Calculations with PBEsol in Quantum ESPRESSO are used to determine the shear strain between [110] and [001] at which Li2S (antifluorite) has a minimum direct gap of 4.13 eV, to within 0.01 eV. Calculations are available only at the following settings: 0, +1.5, +3 and +4.5 %.

The search opens with a run at 0 %, which gives 4.21 eV.

With the extreme setting already giving too high a value, the search can only proceed in one direction. The next run therefore uses +3 %, and the value it gives is 4.13 eV.

This meets the target of 4.13 eV within the tolerance, which concludes the search after two runs.